At what share of Mg replaced by Ca does the Debye temperature of MgSe (rock salt) reach 334.7 K, within 3.0 K? Calculations with PBEsol in VASP answer the question. The calculations could be run only at 0, 25, 50, 75 and 100 %.

The search begins at 0 %, which gives 392.1 K. Starting at one end of the range gave a value above the target. The search can now only go in one direction. It continues with 50 %. The result there is 353.2 K. A linear estimate from the last two runs puts the target near 74 %. We run at 75 %, the nearest setting. The result is 342.1 K. The last two runs define a straight line. It hits the target at roughly 92 %. At 100 %, the nearest setting, the value is 334.8 K. That does it. The run at 100 % gives 334.8 K, and the target is reached after four runs.